Goal: a volume per atom of 14.86 Å³ (tolerance 0.01 Å³) for Pt2Mo (Immm), by adjusting the share of Pt replaced by Pd. Method: r2SCAN in VASP. My runs are restricted to a fixed set of settings, namely 0, 37.5, 62.5, 87.5 and 100 %.

I began with a run at 62.5 %, which gave 14.97 Å³. The value is above the target. To find the direction, I tried 100 %, which gave 14.86 Å³. The result lies within the tolerance of the target, so no further runs are needed.